Exercise: search 9 crystals that contain aluminium for a band gap of 1.91 eV. The tolerance is 0.20 eV. We calculate one candidate at a time with G0W0@LDA in ABINIT. Before these calculations, all structures had been relaxed with PBE. The following table lists the mean atomic mass of each candidate, which is known beforehand.

| candidate | structure | mean atomic mass (u) |
|---|---|---|
| AlN | wurtzite | 20.49 |
| Al2AsP | P3m1 | 39.96 |
| AlGaInP3 | P3m1 | 50.74 |
| YAlN2 | P4/mmm | 35.98 |
| AlGa2P3 | P3m1 | 43.23 |
| Al2GaN3 | P3m1 | 27.62 |
| GaAlP2 | P-4m2 | 39.66 |
| AlN | rock salt | 20.49 |
| GaAlAs2 | P3m1 | 61.64 |

Among crystals that contain aluminium, a higher mean atomic mass mostly goes with a smaller band gap. This is known from earlier results. It helps us choose the next candidate. The search begins with AlN (rock salt), which gives 5.83 eV. The last result lies above the target. We pick AlGaInP3, since its mean atomic mass of 50.74 u is higher. Its result is 1.62 eV. The result falls short of the target. The next candidate should have a lower mean atomic mass. We take AlGa2P3, whose mean atomic mass is 43.23 u, and obtain 2.27 eV. The results so far, together with the rule that guided the search, place the wanted crystal at a mean atomic mass between 43.23 u and 50.74 u. None of the untried candidates has a mean atomic mass in that range. The closest result was that of AlGaInP3, at 1.62 eV. The search therefore ends here without a match.